# Finding the biaxial strain in the (001) plane that gives ZrHfO4 (P-4m2) a chosen maximum zone-centre phonon frequency without LO shift

For ZrHfO4 (P-4m2), we look for the biaxial strain in the (001) plane at which the maximum zone-centre phonon frequency without LO shift comes to 651.2 cm⁻¹, within 2.0 cm⁻¹. Each run is a calculation with MACE-MPA-0 in MACE. Calculations are available only at the following settings: -1.5, -1, -0.5 and 0 %.

We start at 0 % and obtain 629.7 cm⁻¹. Since the first run already sat at one end of the range of settings and its value was too low, the remaining candidates all lie on one side of it. Of these, -0.5 % comes next, and it gives 640.4 cm⁻¹.

Taking the last two runs and joining them with a straight line, we expect the target at roughly -1.00 %. The closest available setting, -1 %, gives 651.2 cm⁻¹. This lies close enough to the target, and we stop here.